Finding a crystal with a chosen density of states near the Fermi level among crystals of two elements

Calculations with PBE+D3 in CP2K are used to find which of 16 crystals of two elements reaches a density of states near the Fermi level of 0.64 states/eV per atom, within 0.04 states/eV per atom. We go through the candidates one by one.

Earlier calculations give the volume per atom of each candidate. The table below lists these values.

```
candidate	structure	volume per atom (Å³)
LiAu	CsCl type	14.044
LuTe	rock salt	27.172
LaZn2	P6/mmm	22.122
SbTe3	R3m	31.787
SrCd	CsCl type	33.190
Li3Ga	Fm-3m	15.404
LaAg	CsCl type	27.702
LuS	wurtzite	25.574
SiC	NiAs type	8.374
Ca2As	antifluorite	27.946
CaN2	I4/mmm	12.812
BaSi2	CdI2 type	25.047
InTe	rock salt	30.584
BP	NiAs type	10.092
Zn2Al3	Immm	15.495
ZnCu	CsCl type	12.423
```

We can make use of earlier results for crystals of two elements. In those, the volume per atom and the density of states near the Fermi level mostly rise together, so a larger volume per atom points to a higher density of states near the Fermi level.

We start the search with ZnCu and obtain 0.24 states/eV per atom. Too low. To bring the value up, we move to a larger volume per atom. The next candidate is BaSi2 with 25.047 Å³, and it gives 0.26 states/eV per atom. We are below the target, so the next crystal should have a larger volume per atom. SrCd fits, with 33.190 Å³, and gives 0.71 states/eV per atom. A linear estimate from the last two results points to a volume per atom of about 31.923 Å³. Among the remaining crystals, SbTe3 is closest at 31.787 Å³, and it yields 0.64 states/eV per atom. This is within the tolerance of the target, so this crystal is the one we were looking for.